Using WC in FLEUR, I calculate the band gap of one candidate at a time until one of 13 crystals with the rutile structure reaches 3.454 eV, within 0.100 eV. For the structures themselves I relied on a prior relaxation with PBEsol. I do not need to calculate the mean atomic mass. It is known for all candidates and listed here.

```json
[
  {"candidate": "NbO2", "mean atomic mass (u)": 41.6},
  {"candidate": "MgF2", "mean atomic mass (u)": 20.8},
  {"candidate": "VO2", "mean atomic mass (u)": 27.6},
  {"candidate": "Li2O", "mean atomic mass (u)": 10.0},
  {"candidate": "TiO2", "mean atomic mass (u)": 26.6},
  {"candidate": "Cs2O", "mean atomic mass (u)": 93.9},
  {"candidate": "IrO2", "mean atomic mass (u)": 74.7},
  {"candidate": "RuO2", "mean atomic mass (u)": 44.4},
  {"candidate": "K2O", "mean atomic mass (u)": 31.4},
  {"candidate": "WO2", "mean atomic mass (u)": 71.9},
  {"candidate": "NiF2", "mean atomic mass (u)": 32.2},
  {"candidate": "OsO2", "mean atomic mass (u)": 74.1},
  {"candidate": "SnF2", "mean atomic mass (u)": 52.2}
]
```

Earlier results for crystals with the rutile structure show that those with a higher mean atomic mass mostly have a smaller band gap. I use this to guide my choice.

First I calculate SnF2, which gives 2.538 eV. Too low, so the next candidate should have a lower mean atomic mass. I pick NbO2, with 41.6 u, which gives 0.000 eV. With NbO2 the value moved the wrong way, which shows that the mean atomic mass is not the only thing that matters. The search goes on. To bring the value up, I go to a crystal with a lower mean atomic mass: Li2O (10.0 u). It gives 3.512 eV. With this crystal I have found the one with 3.454 eV, after three runs in all.